The aim was an in-plane stress of 0.9 GPa for GeTe (R3m), with a tolerance of 0.2 GPa, reached by varying the biaxial strain in the (0001) plane. All runs were done in GPAW at the PW91 level. Runs were available for -2, -1, +1 and +2 %, and only for these.

At +2 %, the starting point, the result was 1.7 GPa. -1 % was run next and gave -0.9 GPa. It lay on the side indicated by physics, since more stretching needs more tensile stress and the value so far had been too high.

From the last two runs, a linear estimate placed the target near +1.1 %. Since +1 % was the closest available setting, it was used, giving 0.9 GPa. Since this met the target within the tolerance, the search was complete after three runs.

Every run mentioned above appears in the table that follows, ordered as it was carried out.

```
strain (%)  in-plane stress (GPa)
2                             1.7
-1                           -0.9
1                             0.9
```